The task is to find, among 9 crystals that contain gallium, one with a volume per atom of 9.9 Å³, to within 0.5 Å³. Each candidate needs its own r2SCAN calculation in VASP.

For each candidate you already know the mean atomic mass, as listed here.

```
candidate	structure	mean atomic mass (u)
Ga3AlAs4	I-42m	67.0
GaSnH5	Immm	27.6
Al2Ga2SbAs3	P3m1	67.5
Ga4TeSeS2	Fmm2	68.7
GaN	NiAs type	41.9
ScGaIn2N4	R-3m	50.0
Ga4SbAs3	Cmc2_1	78.2
GaMo	P2_13	82.8
AlGa2In3N6	P31m	49.6
```

Earlier results for crystals that contain gallium show that a higher mean atomic mass mostly goes with a larger volume per atom. We use this to choose the next candidate.

1. AlGa2In3N6 comes first, with a volume per atom of 13.3 Å³.
2. Since the value exceeds the target, GaN comes next, with a lower mean atomic mass of 41.9 u. It gives 9.6 Å³.

That matches the target of 9.9 Å³, and the search ends after two runs.